The goal is a lattice parameter a of 4.564 Å, within 0.010 Å, for CdSe (wurtzite). The setting to adjust is the share of Se replaced by Te, and each run uses PBEsol in VASP. For this exercise, the available settings are limited to 0, 25, 50, 75 and 100 %.

The search begins at 75 %, which gives 4.522 Å. This is too low, and a single run does not show which way to go, so a second run is made at 25 %. It gives 4.383 Å. From a linear estimate based on the last two runs, the target lies near 90 %. The closest setting we can use is 100 %, giving 4.588 Å. The search ends without a match. The settings 75 % and 100 % are next to each other among those available, and 4.564 Å falls between their results, but neither result is within the tolerance. The nearest is 100 % at 4.588 Å, and a linear interpolation puts the target at roughly 91 %.